At which strain along [11-20] under uniaxial stress does the volume per atom of TiMo3N4 (P-6m2) come to 9.668 Å³, within 0.009 Å³? This is determined by calculations with PBEsol in VASP. The search is confined to -1.6, -0.8, 0, +0.8 and +1.6 %, since runs are possible at these settings only.

Starting at 0 %, the result is 9.728 Å³. Status: the value is too high. It is known that stretching a crystal usually gives it more volume. Setting -1.6 % lies on the side this indicates, and its result is 9.641 Å³. Fitting a straight line to the last two results puts the target near -1.10 %. A run at -0.8 %, the nearest available setting, yields 9.685 Å³. Between -1.6 % and -0.8 % there is no further setting to try, and the target of 9.668 Å³ sits between their results without either being close enough. The nearest value is 9.685 Å³, from -0.8 %. Interpolation between the two points puts the target at about -1.11 %.